### The density of HfSi2SnO8 (I-4m2) as a function of biaxial strain in the (001) plane

The aim here is to find the biaxial strain in the (001) plane at which the density of HfSi2SnO8 (I-4m2) reaches 6.418 g/cm³, within 0.006 g/cm³. The calculations use LDA in SIESTA. Calculations were possible only at -1.5, -1, -0.5 and 0 %.

Starting with -0.5 %, we get 6.374 g/cm³. The value so far is too low. Since stretching a crystal usually lowers its density, the next setting should lie on the side that corrects this, so we try -1 %, which gives 6.417 g/cm³. The result is within the tolerance, so the search is complete after two runs in total.